### Finding the thickness of a film with (10-10) faces that gives CdTe (wurtzite) a chosen minimum direct gap

HSE06@PBE calculations in GPAW are used to find the thickness of a film with (10-10) faces at which the minimum direct gap of CdTe (wurtzite) equals 1.934 eV to within 0.030 eV. The atomic positions and cell shapes had already been relaxed with PBEsol, not with the method used for these calculations. Runs are available at 4, 7.9, 11.9 and 15.8 Å and at no other settings.

Starting at 7.9 Å, we get a result of 2.097 eV. The value lies above the target. One point does not show the direction of change, so we try 11.9 Å next and get 1.952 eV. This is within the tolerance, so the search is complete.